With PBEsol in VASP 6.6.1, the formation energy of 9 crystals of space group I4_1/a is calculated in turn to find one within 0.0700 eV/atom of -1.9544 eV/atom.

Earlier calculations give the mean nearest-neighbour distance of each candidate:

```
candidate  mean nearest-neighbour distance (Å)
CaWSe4                                    2.44
CaWO4                                     1.90
Li4NF                                     1.92
LaAsO4                                    1.85
VInO4                                     1.82
WPbO4                                     1.93
ZnNi2O4                                   1.93
CaWS4                                     2.32
CaMoSe4                                   2.44
```

For crystals of space group I4_1/a, earlier results link a larger mean nearest-neighbour distance to a higher formation energy in most cases, which guides the choice of candidate. Calculated first, LaAsO4 gives -2.4578 eV/atom. That is too low, so a crystal with a larger mean nearest-neighbour distance comes next: WPbO4, with 1.93 Å. It gives -1.9469 eV/atom. This crystal is the one looked for, found after two runs.